Target density of Ti3SiO8 (C2/m): scan over biaxial strain in the (001) plane

Calculations with rigid-ion Morse in LAMMPS were used to find the biaxial strain in the (001) plane giving Ti3SiO8 (C2/m) a density of 4.137 g/cm³, within 0.009 g/cm³. Only the settings -2, -1, 0, +1 and +2 % were available for the runs.

A first run at 0 % gave 4.183 g/cm³. So far the value had been too high. It is known that stretching a crystal usually lowers its density. On that basis +1 % was chosen next, and it gave 4.137 g/cm³. With this the target was reached within the tolerance. The search took two runs in total.